To find the strain along [010] under uniaxial stress at which AlGaIn2S5O (Cm) attains a volume per atom of 19.65 Å³, within 0.02 Å³, we performed a series of SevenNet-l3i5 calculations with SevenNet. Since runs are possible only at -3.6, -2.4, -1.2 and 0 %, the answer is restricted to these values.

The first calculation, at 0 %, gives 19.98 Å³. It is known that stretching a crystal usually gives it more volume. As the current result was too high, this pointed to -1.2 % as the next setting, and the run there gave 19.88 Å³. From a linear estimate through the previous two runs, the target should lie at about -4.0 %. The closest setting that can be used is -3.6 %, and it gives 19.66 Å³. This value lies within the tolerance, so the search was complete after three runs.